Among 10 crystals of three elements, we look for one with a band gap of 1.0 eV within 0.2 eV. GLLB-SC calculations in GPAW 26.7.0 handle one candidate after the other. The crystal structures come from an earlier relaxation with PBEsol. Below, we list the mean atomic mass that is already known for each candidate.

\begin{tabular}{lr}
\hline
candidate & mean atomic mass (u) \\
\hline
MgSiO3 (R-3) & 20.1 \\
Li8GeO6 (R-3) & 14.9 \\
AlCuO2 (R-3m) & 30.6 \\
ZnCd2F6 (Immm) & 44.9 \\
Ga3NO3 (P6\_3/m) & 38.7 \\
InAlSb2 (P-4m2) & 96.3 \\
HfSi2N4 (Cc) & 41.5 \\
Li3VO4 (Pmn2\_1) & 17.0 \\
SnSiO4 (P6\_3) & 35.1 \\
GaCuTe2 (I-42d) & 97.1 \\
\hline
\end{tabular}

The search draws on a trend from earlier results: crystals of three elements with a higher mean atomic mass mostly have a smaller band gap. First, we calculate HfSi2N4 and obtain 3.8 eV. The result exceeds the target. We pick ZnCd2F6, with a higher mean atomic mass of 44.9 u, and obtain 6.2 eV. Against the rule of thumb, ZnCd2F6 lands further from the target. The mean atomic mass alone does not decide the outcome. Since the value is too high, we move to a higher mean atomic mass and calculate GaCuTe2 (97.1 u), which yields 1.0 eV. This crystal reaches the target of 1.0 eV within the tolerance, and the search stops.